The minimum direct gap of WMoSe2S2 (Pm) is to be brought to 1.230 eV, within 0.010 eV, by choosing the biaxial strain in the (001) plane. Calculations use PBE+D3(BJ) in GPAW 26.7.0. Only the settings -4.5, -3, -1.5 and 0 % are available for calculation.

The first run, at 0 %, gives 1.413 eV. A value that is too high at the end of the range leaves only one direction open. This was the case for the first run. The next run used -3 %. The calculation gave 1.228 eV. The target is met at -3 %, with 1.228 eV. In total, two runs were made. Exactly 1.230 eV corresponds to about -2.97 % when interpolated between the runs.